At which share of W replaced by Mo does ZrHfW4 (F-43m) reach a lattice parameter a of 7.624 Å, to within 0.002 Å? This is settled by SevenNet-0 calculations run in SevenNet. Only 0, 25, 50, 75 and 100 % are available as settings for the runs.

A first run is made at 100 % and gives 7.605 Å. Since the opening run already used the extreme setting and fell short, the search can only move one way from here. Running 50 % next: 7.629 Å.

Bracketed by 50 % and 100 %. Next is 75 %, which sits between them, with 7.617 Å. Between the neighbouring settings 50 % and 75 % the result passes 7.624 Å, but neither run lands within tolerance. Best available is 50 % (7.629 Å). Interpolating linearly gives about 60 %.